**MgZn2 (cubic Laves): finding the right biaxial strain in the (001) plane for a target volume per atom**

Here's the question. At what biaxial strain in the (001) plane does the volume per atom of MgZn2 (cubic Laves) reach 15.597 Å³, within 0.020 Å³? We answer it with PET-OMAD-S calculations in UPET 0.3.1. We can't pick any setting we like. We can run at -3, -2, -1 and 0 %, and only there.

The first run is at 0 %, and it gives 15.882 Å³. So far the value is too high. We know that stretching a crystal usually gives it more volume. So the next setting is -2 %. It gives 15.586 Å³. That is inside the tolerance. We end the search after two runs.